Finding the pressure that gives Cd5SeS4 (R3m) a target band gap

At which pressure does the band gap of Cd5SeS4 (R3m) reach 0.594 eV, within 0.008 eV? You answer this with PBEsol calculations in Quantum ESPRESSO. All calculations use geometries relaxed beforehand with PBE. Only the settings 0, 2, 4 and 6 GPa are available for runs.

You start at 0 GPa and obtain 0.526 eV. Since the first run sits at an end of the available range and falls short of the target, the search continues on the one side that is left. The next run uses 2 GPa and gives 0.590 eV. This lies within the tolerance, so the search stops.